**Crystals that contain germanium: looking for a suitable density**

Among 11 crystals that contain germanium, the aim was to find one whose density is 8.293 g/cm³, give or take 0.050 g/cm³. Each candidate was calculated in turn with PBE+D3(BJ), using CP2K. For guidance, the table below gives the known mean atomic mass of each candidate.

\begin{tabular}{lr}
\hline
candidate & mean atomic mass (u) \\
\hline
Si2Ge5C5 (Pm) & 40 \\
LaAl2Ge2 (P-3m1) & 68 \\
Si4Ge3C (Amm2) & 43 \\
Ba5Ge3H (I4/mcm) & 101 \\
SrGeAs2 (P3m1) & 78 \\
SiGeO4 (C2) & 27 \\
Ca3SiGe5 (R3) & 57 \\
GeSe2 (Ibam) & 77 \\
RbGeIBr2 (P4/mmm) & 89 \\
GePbP2 (R3m) & 85 \\
GePb2C (P-4m2) & 125 \\
\hline
\end{tabular}

Within crystals that contain germanium, earlier results point to a higher density for those with a higher mean atomic mass in most cases, so I used that as a guide.

I started with Si4Ge3C, which came out at 3.885 g/cm³. Since the result is below the target, I picked GePb2C, whose mean atomic mass is higher, at 125 u. It came out at 8.264 g/cm³. So this is the crystal in question, and the search ended after two runs.